**Screening crystals that contain caesium by electronic permittivity: a guide for beginners**

Suppose we need a crystal with an electronic permittivity of 3.020, within 0.030, and we have 12 crystals that contain caesium to choose from. The electronic permittivity is calculated with PBE in the unnamed plane-wave code, one candidate at a time. For each candidate we also know the minimum direct gap from previous calculations. These values are collected in the following table.

<table>
<tr><th>candidate</th><th>minimum direct gap (eV)</th></tr>
<tr><td>CsAu (CsCl type)</td><td>1.781</td></tr>
<tr><td>CsAgAuCl3 (Ama2)</td><td>2.012</td></tr>
<tr><td>Cs2PtCl6 (Fm-3m)</td><td>2.020</td></tr>
<tr><td>Cs2BrCl (R-3m)</td><td>4.434</td></tr>
<tr><td>Cs2BrF (R-3m)</td><td>4.323</td></tr>
<tr><td>CsKPdBr4 (Pmmm)</td><td>1.304</td></tr>
<tr><td>Cs2IBr (R-3m)</td><td>3.876</td></tr>
<tr><td>Cs3RbPt2Cl12 (P-4m2)</td><td>1.986</td></tr>
<tr><td>CsF (rock salt)</td><td>5.565</td></tr>
<tr><td>CsTlSnF6 (P3m1)</td><td>5.046</td></tr>
<tr><td>Cs2Sr2I3Cl3 (P-4m2)</td><td>4.029</td></tr>
<tr><td>CsGaBrF2 (Imm2)</td><td>3.200</td></tr>
</table>

For crystals that contain caesium, earlier results suggest that a larger minimum direct gap usually goes together with a lower electronic permittivity. This gives us a useful hint about which candidate to try next.

To get started, we calculate Cs2IBr and obtain 2.615. Since the result is too low, the next candidate should have a smaller minimum direct gap. CsGaBrF2, at 3.200 eV, gives 2.600. The result for CsGaBrF2 has moved away from the target, against our rule of thumb, which shows that the minimum direct gap is not all that matters. We continue the search from here. To bring the value up toward the target, we pick a crystal with a smaller minimum direct gap, namely Cs2PtCl6 with 2.020 eV. It yields 2.920. A linear estimate from the last two results gives a minimum direct gap of about 1.651 eV. The closest remaining candidate is CsAu, at 1.781 eV. The result is 4.974. The result is too high. Following our rule, we turn to CsAgAuCl3, which has a larger minimum direct gap of 2.012 eV, and obtain 3.033. So this is the crystal we were looking for, with a result close enough to 3.020. The search took five runs.